Which of the crystals of space group P3m1 has the wanted density

The question was which of 13 crystals of space group P3m1 had a density of 7.130 g/cm³, within 0.300 g/cm³. We calculated the density one candidate at a time, with optB88-vdW in CP2K 2026.2. The mean atomic mass did not need calculating. It was known for all candidates, as follows.

```
candidate   mean atomic mass (u)
TiTaMo                       108
Hf2TiSe3S3                    82
Pb3I5Br                      148
LiCuBrCl                      46
HfTiNbN3                      60
BaZrS3                        65
CuBiNF                        76
GePb6C5                      115
HfTa2CN2                      97
ZnCdAsCl                      72
NbW3Se3S5                     87
MoSi3C4                       29
NbMoSe3S                      76
```

Earlier results for crystals of space group P3m1 showed a pattern. Those with a higher mean atomic mass mostly had a higher density. This guided the choice.

1. First came BaZrS3. Its density was 4.157 g/cm³.
2. That was too low. So a crystal with a higher mean atomic mass came next: NbW3Se3S5, with 87 u. It gave 7.250 g/cm³.

NbW3Se3S5 gave 7.250 g/cm³. That met the target of 7.130 g/cm³, after two runs.